Searching films that contain oxygen for a target electron affinity

One at a time, 13 films that contain oxygen are calculated with HSE06 in VASP until one gives an electron affinity of 2.32 eV within 0.10 eV. Geometry relaxation had been carried out with r2SCAN before these calculations.

As a starting point, the table below gives the band gap of each candidate from earlier calculations.

```
candidate,crystal structure,film,band gap (eV)
ThGeO4(001),I4_1/a,11.5 Å,5.6
Mg5ZnO6(010),Cmmm,19.0 Å,4.0
ThSeO(100),P4/nmm,4.0 Å,3.8
ZrGeO4(010),P2_1/c,4.7 Å,4.6
SrBi2O6(11-20),P-31m,5.6 Å,2.4
Al3GaO6(11-20),R-3,4.9 Å,5.2
HfSiO4(100),P-42_1m,6.7 Å,5.1
MgZnO2(11-20),P3m1,4.9 Å,3.8
Ag2O3(110),Fdd2,16.2 Å,0.9
NbAlO4(010),Pbcn,16.9 Å,4.2
TaVO5(010),P2_1/m,7.4 Å,3.1
ThTi2O6(010),C2/m,7.6 Å,4.8
ScAl2GaO6(10-10),P-3m1,5.4 Å,3.9
```

Guided by earlier results for films that contain oxygen, in which a larger band gap mostly accompanies a smaller electron affinity, the search picks candidates accordingly.

First in line is ThTi2O6(010), with an electron affinity of 2.66 eV.

Since the value is too high, HfSiO4(100) is tried next, having a larger band gap of 5.1 eV. It yields 3.83 eV.

This departure for HfSiO4(100) shows that band gap does not fully determine the outcome. We continue with the remaining candidates. Next is ThGeO4(001), whose band gap of 5.6 eV is larger. Its result is 2.26 eV.

With this, the crystal sought is found after three runs.